### How the pressure controls the volume per atom of Al2GaInN4 (P-6m2)

Using PBEsol in VASP, we look for the pressure that brings the volume per atom of Al2GaInN4 (P-6m2) to 11.10 Å³, within 0.02 Å³. Now, runs can be done at 0, 2, 4, 6 and 8 GPa, but not at any other setting.

The first run is at 0 GPa, and it comes out at 11.58 Å³. What we have so far is too high. Physics helps here: pressure lowers the volume per atom. Following that, the next setting is 2 GPa, and it gives 11.45 Å³.

The linear estimate from the last two runs is about 7.4 GPa. We take 8 GPa, as close as we can get, which gives 11.10 Å³. That is within the tolerance of the target, so the search stops here.